Task: find the strain along [100] under uniaxial stress at which the volume per atom of SiGeO4 (P2_1) reached 15.60 Å³, within 0.02 Å³. Calculations were run with PET-OMat-S in UPET. The runs were limited to 0, +1, +2 and +3 %. No other settings were possible.

A first calculation at +2 % gave 15.73 Å³. So far the result was too high. It is known that stretching a crystal usually gives it more volume. On that basis +1 % was chosen next. It gave 15.59 Å³. That met the target within the tolerance. The search was closed after two runs. An interpolation between the runs put the exact value of 15.60 Å³ at about +1.07 %.